At which pressure does the lattice parameter c of CaMg2Sb2 (P-3m1) reach 7.011 Å, within 0.020 Å? Calculations with PBEsol in Quantum ESPRESSO 7.5 answer this. Only the values 0, 2, 4, 6 and 8 GPa can be sampled in the calculations.

At 0 GPa, the first run gives 7.450 Å. The value is too high at this point. We moved to 4 GPa, since pressure usually shortens the lattice parameters. The new value is 7.205 Å. A linear estimate from the last two runs puts the target near 7.2 GPa. The closest setting is 8 GPa. It gives 7.021 Å. The value is within the tolerance. No further runs are needed. The search took three runs.